### Biaxial strain in the (111) plane required for a target volume per atom in C (diamond)

For C (diamond), the biaxial strain in the (111) plane is varied until the volume per atom is within 0.030 Å³ of 5.461 Å³. The runs use AM05 in SIESTA 5.4.2. The available settings are limited to -2.4, -1.2, 0, +1.2 and +2.4 %.

At +2.4 %, the first calculation gives 5.980 Å³. The next run uses 0 % and gives 5.715 Å³. It was chosen because the value so far is too high and stretching a crystal usually gives it more volume. A linear estimate based on the last two runs gives roughly -2.3 %. The next run uses -2.4 %, nearest to that, and yields 5.458 Å³. The result lies close enough to the target of 5.461 Å³, so no further run is needed.